### Determining the pressure that yields a target lattice parameter c in ZrHfO4 (Pc)

The question considered here is which pressure brings the lattice parameter c of ZrHfO4 (Pc) to 4.9413 Å, to within 0.0200 Å. It is answered by calculations in Quantum ESPRESSO 7.5 with PBEsol. Runs were possible at 0, 4, 8, 12 and 16 GPa only, and the discussion below is confined to these settings.

At 0 GPa, the initial calculation yields a value of 5.2790 Å. At 4 GPa, the calculation gives 5.1989 Å. This setting was selected because the preceding value was too high and because pressure usually shortens the lattice parameters. From the last two runs, a linear estimate gives about 16.9 GPa. Of the available settings, 16 GPa lies closest, and it yields 4.9529 Å. With 4.9529 Å at 16 GPa, the target of 4.9413 Å is met, and the search ends after three runs.